**Search over biaxial strain in the (001) plane for a target in-plane stress in Sr2ZnS3 (Pnma)**

This record follows a search for the biaxial strain in the (001) plane that brings the in-plane stress of Sr2ZnS3 (Pnma) to 1.49 GPa, within 0.20 GPa. All runs used PBE in VASP. Calculations are available only at the following settings: -2.4, -1.2, +1.2 and +2.4 %.

Starting at -1.2 %, we obtain -1.13 GPa. At this point the result is too low. It is known that more stretching needs more tensile stress. The search therefore continues with +2.4 %, and the value becomes 1.79 GPa. With the target somewhere between the results at -1.2 % and +2.4 %, the next run goes to +1.2 % and gives 0.98 GPa. No setting reaches the target. The neighbouring settings +1.2 % and +2.4 % give results on either side of 1.49 GPa, but neither is within the tolerance. The closer one is +2.4 %, with 1.79 GPa. A straight line between the two results reaches 1.49 GPa at about +2.0 %.